The question was at which share of Cl replaced by Br the volume per atom of Cs2SnCl6 (Fm-3m) reaches 33.431 Å³, within 0.200 Å³. We answered it with r2SCAN calculations in VASP 6.6.1. Runs were only possible at 0, 33.3, 66.7, 83.3 and 100 %.

The first run, at 100 %, gave 36.763 Å³. After the first run at the end of the range gave too high a value, the only settings left were on one side of it. We ran 66.7 % next. The result was 35.209 Å³. Following a straight line through the last two points, the target should be reached near 29 %. We used 33.3 %, the nearest available setting, and obtained 33.478 Å³. The target was met at 33.3 % with 33.478 Å³.